Which of 8 crystals of three elements has a minimum direct gap of 3.5 eV, within 0.2 eV? We calculate the minimum direct gap for one candidate at a time with PBE0 in the unnamed plane-wave code. The crystal structures come from a prior relaxation with r2SCAN. Below, each candidate appears with its known mean atomic mass.

```
candidate  structure  mean atomic mass (u)
HfTi3O8        P-42m                 37.51
AlInO3          R-3c                 37.96
NbAlO4          Pbcn                 30.65
In2TeS          Fmmm                 97.32
GaInAs2         P3m1                 83.60
MgBe3O4        I-42m                 14.42
Zn2SnO4         Imma                 44.78
Sc3GaN4       P4/mmm                 32.58
```

Earlier results for crystals of three elements show that those with a higher mean atomic mass mostly have a smaller minimum direct gap. This guides the choice of the next candidate.

The search begins with HfTi3O8. Its minimum direct gap comes out at 4.9 eV. Too high, so we turn to Zn2SnO4, whose mean atomic mass of 44.78 u is higher. It gives 3.5 eV. With this result, the crystal matches the target, and the search finishes.